## Mean nearest-neighbour distance of SiSn (rock salt) as a function of share of Sn replaced by Ge

Exercise: at which share of Sn replaced by Ge does the mean nearest-neighbour distance of SiSn (rock salt) reach 2.621 Å, within 0.010 Å? We answer this with PBE calculations in VASP 6.6.1. Consider only 0, 25, 50, 75 and 100 %, since runs at any other setting are not possible here.

Start with 0 %. The result is 2.825 Å.

The first value is too high, and it was obtained at an end of the range. Only one direction is left. Setting 25 % gives 2.783 Å.

We proceed further, to 50 %, because the previous step fell short. It gives 2.723 Å.

A linear estimate based on the last two runs gives about 92 %. At 100 %, the nearest available setting, the result is 2.618 Å.

This meets the target of 2.621 Å within the tolerance. The search ends after four runs.